For AlN (wurtzite), we are looking for the biaxial strain in the (10-10) plane that gives a band gap of 4.45 eV within 0.01 eV. Each run is an MS2 calculation in GPAW 26.7.0. The crystal structures were relaxed beforehand with PBE. For now, the set of settings we can run is limited to -1, -0.5, 0, +0.5 and +1 %.

The first run, at +1 %, gives 4.32 eV.

A value that is too low from the very end of the range narrows things down to one side. Our next run therefore used +0.5 %, and it returned 4.37 eV.

From the last two points, a straight line hits the target at roughly -0.30 %. The closest setting on offer is -0.5 %, with a result of 4.45 eV.

With 4.45 eV at -0.5 %, the target of 4.45 eV is met, and we stop there after three runs.

All runs from this round are collected below, oldest first.

| strain (%) | band gap (eV) |
|---|---|
| 1 | 4.32 |
| 0.5 | 4.37 |
| -0.5 | 4.45 |